The goal is to find, among 12 crystals that contain zinc, a crystal whose Young's modulus is 86.0 GPa to within 3.0 GPa. The Young's modulus was computed with SevenNet-l3i5 in SevenNet 0.13.0, candidate by candidate. Earlier calculations give the following mean nearest-neighbour distance for the candidates:

```
candidate      structure  mean nearest-neighbour distance (Å)
ZnCd5Se3S3          P3m1                                2.568
Na4Zn4Sb2AsP        I4mm                                2.766
ZnGa2In2CuO8          Pm                                2.002
Zn2Al2GaInO8        C2/m                                1.973
Zn3TeSeS            P3m1                                2.466
Zn3CdO4            P-43m                                2.041
Mg3ZnSe2S2        P4/mmm                                2.663
MgZn2S3             P3m1                                2.372
Zn2PCl             P-6m2                                2.454
Mg3Zn4CdO8            Pm                                2.003
MgZnSiO4      I2_12_12_1                                1.750
SrZnTeO             Cmcm                                2.369
```

Looking at earlier results for crystals that contain zinc, those with a larger mean nearest-neighbour distance tend to have a lower Young's modulus. I used that to pick candidates.

ZnGa2In2CuO8 comes first, at 121.2 GPa.

That's above the target. Next is MgZn2S3, whose mean nearest-neighbour distance is larger at 2.372 Å, and it gives 66.3 GPa.

Too low. Moving to a smaller mean nearest-neighbour distance, the next candidate is SrZnTeO (2.369 Å), which gives 57.9 GPa.

SrZnTeO went in the opposite direction to what the mean nearest-neighbour distance suggested, so the mean nearest-neighbour distance is only a rough guide. Since the result is below the target, I picked a crystal with a smaller mean nearest-neighbour distance, Zn3CdO4 with 2.041 Å, and got 84.5 GPa.

This one meets the target of 86.0 GPa, so the search ends here after four runs.